The question: which of 13 crystals of space group P-1 has a volume per atom of 15.2 Å³, within 0.4 Å³? The volume per atom is calculated with PBE+U in VASP 6.6.1, for one candidate at a time.

For each candidate we already have the mean atomic mass:

| candidate | mean atomic mass (u) |
|---|---|
| MnTl4O4 | 104 |
| Sr2CoSe3O9 | 41 |
| Ca2VPdO5 | 35 |
| V6Cr2CoO18 | 28 |
| Sc3Mn2FeO9 | 30 |
| Rb3MnF6 | 43 |
| Na3Cr6Ag2O12 | 34 |
| V4Cr2Co3O18 | 29 |
| RbFe2P6O18 | 25 |
| Tl3Fe3Ge2O7 | 69 |
| VPbSbO5 | 57 |
| KCrGe3O8 | 34 |
| Sr2VCo2F12 | 34 |

We use a rule from earlier results for crystals of space group P-1. A higher mean atomic mass usually comes with a larger volume per atom. This guides the choice.

Start with Rb3MnF6. The calculated volume per atom is 19.4 Å³. That is too high. So we pick a crystal with a lower mean atomic mass: RbFe2P6O18, whose mean atomic mass is 25 u. It gives 14.9 Å³. The search ends with RbFe2P6O18, at 14.9 Å³, after two runs.